Search over biaxial strain in the (001) plane for the wanted volume per atom of AlGaNiRu (P4mm)

For AlGaNiRu (P4mm), we are looking for the biaxial strain in the (001) plane that gives a volume per atom of 12.04 Å³ within 0.02 Å³. Each run is an LDA calculation in GPAW. For now, the set of settings we can run is limited to -3, -2, -1 and 0 %.

First up is the run at −3 %, which gives 11.93 Å³.

So far the result is too low. Since stretching a crystal usually gives it more volume, we moved to −1 % next, and that gave 12.16 Å³.

Drawing a straight line through the last two results puts the target near −2.0 %. We ran the closest available setting, −2 %, and got 12.04 Å³.

That result falls inside the tolerance, which completes the search.

The runs above are summed up in the table that follows, in the order we ran them.

\begin{tabular}{lr}
\hline
strain (\%) & volume per atom (Å³) \\
\hline
-3 & 11.93 \\
-1 & 12.16 \\
-2 & 12.04 \\
\hline
\end{tabular}